Among 15 crystals that contain niobium, one with a minimum direct gap of 3.38 eV within 0.10 eV is sought. Candidates are calculated one after the other with WC using SIESTA.

The mean atomic mass of each candidate is already known and is listed in the following table.

```
candidate,structure,mean atomic mass (u)
Li2TaNbO6,R-3,38
LaNbO4,P2/c,49
TaNb3N4,Pmm2,64
Nb2O5,Cmmm,38
TaNbN2,Cm,75
NaNb2AgO6,R3,41
Li2NbSbO6,R-3,32
KNbO3,C2/m,36
NbNO,I4_1md,41
Na2TaNbO6,R-3,42
ScNbO4,P2/c,34
Lu3NbO7,Cmmm,66
Y3NbO7,Cmmm,43
NbBO4,I4_1/amd,28
NbTlF8,Amm2,45
```

For crystals that contain niobium, previous results suggest that the mean atomic mass and the minimum direct gap tend to move in opposite directions: those with a higher mean atomic mass mostly have a smaller minimum direct gap. This serves as a guide in the present search. As the first candidate, Y3NbO7 is calculated, yielding a minimum direct gap of 2.66 eV. Since the result falls short of the target, the next candidate is chosen with a lower mean atomic mass. This is ScNbO4, with a mean atomic mass of 34 u, and its calculation yields 3.44 eV. As this value is within the tolerance of the target, the search is concluded, and this crystal is the one sought.